# Tuning the strain normal to the plane of CdAg3 (Pnnm) by biaxial strain in the (100) plane

The target was a strain normal to the plane of 1.072 % for CdAg3 (Pnnm), with a tolerance of 0.100 %, and the setting to find was the biaxial strain in the (100) plane. All runs used PBEsol in VASP. Only the settings -1, -0.5, +0.5 and +1 % were available for runs, so I could not check anything in between.

My first run was at -0.5 %. It gave 0.521 %.

With the result too low, I used the fact that a crystal that is stretched in a plane usually gets thinner across it to pick the side of the next step. -1 % gave 1.073 %. With that run inside the tolerance, the search was complete after two runs.